Sought: the biaxial strain in the (100) plane at which Al3Ga4As7 (Cm) has a mean nearest-neighbour distance of 2.483 Å, within 0.002 Å. Calculations with MACE-MPA-0 in MACE 0.3.16. Runs are possible only at -2.4, -1.2, 0, +1.2 and +2.4 %.

At 0 % the value is 2.477 Å. It is known that stretching a crystal usually moves its atoms apart. With the value too low, this favours +2.4 %, which gives 2.488 Å. The last two runs, joined by a straight line, put the target near +1.3 %. At +1.2 %, the closest setting available: 2.484 Å. The search is complete after three runs, as this result lies within tolerance.

Each run above, listed in sequence:

| strain (%) | mean nearest-neighbour distance (Å) |
|---|---|
| 0 | 2.477 |
| 2.4 | 2.488 |
| 1.2 | 2.484 |